Finding a crystal with a chosen effective hole mass among crystals of four elements

We look for a crystal among 12 crystals of four elements whose effective hole mass is 1.00 mₑ, to within 0.10 mₑ. Each candidate is calculated in turn with r2SCAN, using Quantum ESPRESSO 7.5. Structural relaxation had been done separately, with PBE, prior to the calculations reported here.

Earlier calculations provide the minimum direct gap for every candidate, as summarised below.

```
candidate,minimum direct gap (eV)
Ba2SrTi3O9 (P4mm),2.881
ScAl2BN4 (P3m1),2.745
LaYSc2O6 (P-3m1),3.751
ZrHfSi2O8 (Cmm2),3.338
MgZn2CdO4 (P3m1),0.796
LaScB2O6 (R-3),5.285
ZrHfTi2S8 (Cmm2),0.391
ScAl2BP4 (P3m1),0.993
Mg2ZnCdO4 (Pm),1.609
RbLiNb2O6 (R3),4.444
Cu3AgSO (R3m),1.222
YScB2O6 (R-3),5.184
```

Among crystals of four elements, a larger minimum direct gap has mostly gone together with a larger effective hole mass in earlier results. The search uses this as a guide. For LaScB2O6, the first crystal calculated, the result is 1.81 mₑ. That is above the target, so we choose LaYSc2O6, whose minimum direct gap of 3.751 eV is smaller. It gives 1.58 mₑ. To bring the value down, we go to a smaller minimum direct gap. The candidate ScAl2BN4, at 2.745 eV, gives 1.09 mₑ. Since this is within the tolerance of the target, no further crystals need to be examined.